A minimum direct gap of 0.352 eV, to within 0.060 eV, is sought among 9 crystals of space group P3m1 that contain phosphorus. Each candidate in turn is calculated with PBEsol+D3(BJ) in GPAW. All crystal structures were relaxed beforehand with PBEsol. The mean atomic mass of each candidate is already known and is listed below.

| candidate | mean atomic mass (u) |
|---|---|
| Al2InP3 | 43.6 |
| Al2GaAs2P | 50.8 |
| Al2InAs2P | 58.3 |
| Ga2AsP | 61.3 |
| Al2BAs2P | 40.9 |
| Al2GaAsP2 | 43.4 |
| B3Sb2P | 51.2 |
| In3AsP2 | 80.2 |
| GaInP2 | 61.6 |

The choice is guided by earlier results for crystals of space group P3m1 that contain phosphorus: within that group, those with a higher mean atomic mass mostly show a smaller minimum direct gap.

Beginning with Al2GaAs2P, the result is 1.368 eV. The value is too high. A crystal with a higher mean atomic mass is taken next, GaInP2 (61.6 u), and gives 0.647 eV. This is too high, so the next candidate has a higher mean atomic mass: In3AsP2, with 80.2 u. It gives 0.169 eV. The search was closed after three runs without a match. On the results so far and the rule guiding the search, the crystal sought should have a mean atomic mass between 61.6 u and 80.2 u, yet none of the untried candidates falls within that interval. The closest value found was that of In3AsP2, at 0.169 eV.